### Finding the share of Sn replaced by Ca at which SnSe (rock salt) reaches the wanted transverse speed of sound

I wanted to find the share of Sn replaced by Ca at which SnSe (rock salt) has a transverse speed of sound of 2.07 km/s (tolerance 0.05 km/s), so I ran UPET 0.3.1 with PET-MAD-S 1.6 at several settings. I can't choose the setting freely. The runs can be done at 0, 25, 50, 75 and 100 % and at no other values.

My first run, at 25 %, gave 2.23 km/s.

The value was above the target. Since a single run doesn't show the direction, I made a second one at 0 %, which gave 2.08 km/s. This meets the target of 2.07 km/s within the tolerance, and I ended the search after two runs.